Which of 12 crystals of space group I-42d has a band gap of 2.087 eV, within 0.100 eV? Candidates are calculated one at a time with HSE06 in the unnamed plane-wave code. Relaxation of the structures was done separately, with r2SCAN, ahead of these runs.

For guidance, the table gives the known mean atomic mass of every candidate.

```
candidate,mean atomic mass (u)
BeSnSb2,92.81
Sc2SnTe,84.06
InCuSe2,84.08
LiAlSe2,47.97
Cd2TeSe,107.85
GaAlAs2,61.64
AlAgSe2,73.20
In2SnTe,118.99
CuInS2,60.62
TiSi3O8,21.68
GaAgTe2,108.20
AlAgTe2,97.51
```

For crystals of space group I-42d, past results show a higher mean atomic mass usually together with a smaller band gap. Candidates are picked accordingly.

Starting with GaAgTe2, the result is 1.184 eV. With the value too low, AlAgTe2 comes next for its lower mean atomic mass of 97.51 u, and it gives 2.071 eV. This is the crystal we were looking for, so the search stops here.